The task is to find the biaxial strain in the (010) plane that gives WMoSe3S (Pmn2_1) a strain normal to the plane of 0.21 %. The result may differ from the target by 0.04 %. Each run uses PET-MAD-S 1.6+D3(BJ) in UPET 0.3.1. The only settings that can be computed are -1, -0.5, +0.5 and +1 %.

We begin with a run at +0.5 %. This gives -0.19 %.

The current value is too low. From physics, a crystal that is stretched in a plane usually gets thinner across it. The search therefore moves to -0.5 %. This run gives 0.21 %.

With 0.21 % at -0.5 %, the target is met. The search took two runs.